# The density of states near the Fermi level of crystals that contain lithium and the selection of a candidate

Which of 9 crystals that contain lithium has a density of states near the Fermi level of 0.97 states/eV per atom, within 0.01 states/eV per atom, is settled here by calculating the candidates one after another with LDA in Quantum ESPRESSO 7.5. Before these calculations, all structures were relaxed with PBE. The mean atomic mass is already known for every candidate and is listed below.

```
candidate            mean atomic mass (u)
Li3In2 (R-3m)                          50
Li2F (CdI2 type)                       11
LiZn (Fd-3m)                           36
LiLaAg (P-6m2)                         85
Li4NbO4 (I4/m)                         21
LiGa2Ru (Heusler)                      62
NaLiAl2Se4 (P4/mmm)                    50
LiFePd2O4 (C2/m)                       42
Li4MoO4 (I4/m)                         21
```

The choice of the next candidate draws on earlier results for crystals that contain lithium: there, a higher mean atomic mass mostly accompanies a higher density of states near the Fermi level.

For NaLiAl2Se4, the first candidate, the density of states near the Fermi level comes out as 0.38 states/eV per atom. To bring the value up, the next candidate is LiLaAg, whose mean atomic mass is higher at 85 u. The result is 0.97 states/eV per atom. This crystal is therefore the one that was sought.